Goal: find a crystal among 11 crystals of space group C2/c with a density of 1.84 g/cm³ ± 0.40 g/cm³. Each candidate gets its own PET-OMat-S run in UPET.

Each candidate's mean atomic mass is already available. The list:

| candidate | mean atomic mass (u) |
|---|---|
| Y5Ru2 | 92 |
| NiP2 | 40 |
| NaSi | 26 |
| Nb2O5 | 38 |
| YIn2N3 | 60 |
| PdAs2 | 85 |
| IrRu2 | 131 |
| V2O5 | 26 |
| Ta2O5 | 63 |
| Ni3Pt | 93 |
| Pd3Ir | 128 |

The choice leans on earlier results for crystals of space group C2/c, where a higher mean atomic mass has mostly meant a higher density.

The first run is for IrRu2: 15.59 g/cm³.

Too high. Going to a lower mean atomic mass, I picked NaSi (26 u), which gives 1.76 g/cm³.

That is the one. Finished after two runs.